Which of 16 crystals that contain nitrogen has a longitudinal speed of sound of 9.40 km/s within 0.20 km/s? Longitudinal speed of sound is calculated one candidate at a time with PET-OMAD-S in UPET 0.3.1. The volume per atom of the candidates, from earlier calculations:

| candidate | volume per atom (Å³) |
|---|---|
| Al2InN3 (P3m1) | 12.079 |
| Sc2AlBN4 (P4/mmm) | 9.560 |
| Al2GaPN2 (P3m1) | 13.599 |
| Ti2VCN2 (Imm2) | 9.166 |
| Zr2Ti2CN3 (R3m) | 10.738 |
| HfNb5C3N3 (Cm) | 10.978 |
| In2PN (R3m) | 20.174 |
| ZrHf2N2 (R-3m) | 13.788 |
| Sc3GaN4 (Pm-3m) | 10.797 |
| ScB3N4 (P-43m) | 7.747 |
| YSc2AlN4 (Pm) | 13.362 |
| ScAlN2 (P-4m2) | 12.266 |
| Sr2ZnN2 (I4/mmm) | 18.521 |
| Hf2Nb2CN3 (P4mm) | 11.141 |
| ZrHf2TaN4 (R-3m) | 11.226 |
| Ti2MoN3 (I4/mmm) | 9.509 |

Previous results for crystals that contain nitrogen mostly pair a larger volume per atom with a lower longitudinal speed of sound, and candidates are chosen accordingly. In2PN first. Its longitudinal speed of sound comes out as 4.83 km/s. Below the target, so a smaller volume per atom is tried next. ScAlN2, at 12.266 Å³, gives 8.58 km/s. A straight line through the last two results gives a volume per atom of about 10.537 Å³. The nearest candidate left, Zr2Ti2CN3 with 10.738 Å³, gives 8.24 km/s. The result for Zr2Ti2CN3 runs against the rule of thumb, showing that more than volume per atom matters. The search continues. Since the result falls short, the next pick has a smaller volume per atom: Ti2VCN2 at 9.166 Å³, yielding 9.38 km/s. This crystal is the one looked for, and the search ends here.